# Searching crystals of space group C2/m for a target minimum direct gap

Task: among 9 crystals of space group C2/m, find one with a minimum direct gap of 0.931 eV, within 0.100 eV. I compute one candidate at a time, using WC in FLEUR. The geometries come from an earlier PBE relaxation.

Each candidate with its known mean atomic mass:

| candidate | mean atomic mass (u) |
|---|---|
| HgSiO3 | 55.33 |
| Sc4AlN5 | 27.68 |
| Sr2ScTaO6 | 49.71 |
| Mg5HgO6 | 34.84 |
| Na3Li2Cl5 | 26.01 |
| Sr2TaInO6 | 56.70 |
| Pb5Te4Se | 162.54 |
| Sr2SnPbO6 | 59.71 |
| Si2Sn | 58.29 |

Previous results for crystals of space group C2/m link mean atomic mass and minimum direct gap. Those with a higher mean atomic mass mostly have a smaller minimum direct gap, and I choose on that basis.

The first calculation, for Pb5Te4Se, gives 0.666 eV. Too low a result was obtained, and the next candidate, Sr2SnPbO6, was picked for its lower mean atomic mass of 59.71 u. Its result is 0.871 eV. That is the crystal sought. I needed two runs to find it.